Which of 8 crystals that contain silicon has a refractive index of 2.749, within 0.050? The refractive index is calculated for one candidate at a time with PBE in VASP 6.6.1.

Earlier calculations give the minimum direct gap of each candidate, as listed below.

\begin{tabular}{lr}
\hline
candidate & minimum direct gap (eV) \\
\hline
HfSi3O8 (P3) & 5.01 \\
Sc2TiSiO7 (Cm) & 4.06 \\
HfSi3O8 (P2) & 4.76 \\
TiSiN2O (Cc) & 2.43 \\
MgSiP2 (I-42d) & 1.37 \\
Si9Ge (I-4) & 1.26 \\
SiGe3O8 (C2) & 3.61 \\
Na2AlInSi4O12 (C2) & 4.34 \\
\hline
\end{tabular}

The choice is guided by a trend seen in earlier results for crystals that contain silicon: those with a larger minimum direct gap mostly show a lower refractive index. Starting with SiGe3O8, the refractive index comes out at 1.646. Too low, so MgSiP2 is tried next, with a smaller minimum direct gap of 1.37 eV. Its result is 2.931. Since the value is too high, the search turns to a larger minimum direct gap, choosing TiSiN2O (2.43 eV). It gives 2.195. The search ended without a match. Judging by the results so far and the rule that guided the search, the wanted crystal should have a minimum direct gap between 1.37 eV and 2.43 eV, but none of the untried candidates falls in that range. The closest result was that of MgSiP2, at 2.931.